# Finding the biaxial strain in the (001) plane that gives Ba4AlSn3 (Pmm2) its target volume per atom

We want the biaxial strain in the (001) plane at which the volume per atom of Ba4AlSn3 (Pmm2) comes to 43.187 Å³, give or take 0.100 Å³. Calculations with RPBE in SIESTA should tell us. Keep in mind that the calculations can only be done at 0, +1.2, +2.4 and +3.6 %.

We start at 0 % and get 41.226 Å³. So far the result is too low. We know that stretching a crystal usually gives it more volume, so that points to +1.2 % as the next setting. It gives 41.881 Å³. A linear estimate from the last two points puts the target near +3.6 %, so we run the closest setting, +3.6 %, and get 43.256 Å³. That result is within the tolerance, which wraps up the search after three runs.

The runs described above are gathered in the following table, listed in the order they were run.

```json
[
  {"strain (%)": 0, "volume per atom (Å³)": 41.226},
  {"strain (%)": 1.2, "volume per atom (Å³)": 41.881},
  {"strain (%)": 3.6, "volume per atom (Å³)": 43.256}
]
```